For FeNi3 (Cu3Au type), the strain along [110] under uniaxial stress is changed until the volume per atom is 11.00 Å³, within 0.01 Å³. All runs are done with EAM in LAMMPS. Only the values -3, -2, -1 and 0 % can be sampled in the calculations.

The first run, at 0 %, gives 11.10 Å³. The value is too high at this point. We moved to −1 %, since stretching a crystal usually gives it more volume. The new value is 11.05 Å³. The last two runs, joined by a straight line, point to about −2.0 %. At −2 %, the nearest available setting, the result is 11.00 Å³. This result lies close enough to the target of 11.00 Å³. The search stops after three runs.